Calculations with r2SCAN in VASP are used to find the biaxial strain in the (001) plane at which Ti2SnPb3O9 (P4mm) has a density of 8.260 g/cm³, within 0.020 g/cm³. Only the settings -2.4, -1.6, -0.8 and 0 % are supported for runs.

A first calculation at 0 % gives 8.337 g/cm³. With the first run at an end of the range and its value too high, only one direction is left to explore. The workflow continues with −0.8 %: 8.269 g/cm³. This is within the tolerance of the target, and the search ends after two runs.